The aim was to find the pressure for which the density of La2AlFeO6 (Fm-3m) equals 6.78 g/cm³ to within 0.01 g/cm³. To this end, PBEsol+U calculations were run with the unnamed code. The accessible settings are restricted to 0, 2.5, 5 and 7.5 GPa, and no runs are possible at any other value.

The starting point was 0 GPa, for which 6.70 g/cm³ was found. A value that is too low has been obtained up to this point. Since pressure raises the density, the setting 2.5 GPa is selected next, and the result is 6.79 g/cm³. The target of 6.78 g/cm³ is thus met within the tolerance, and the search is ended after two runs.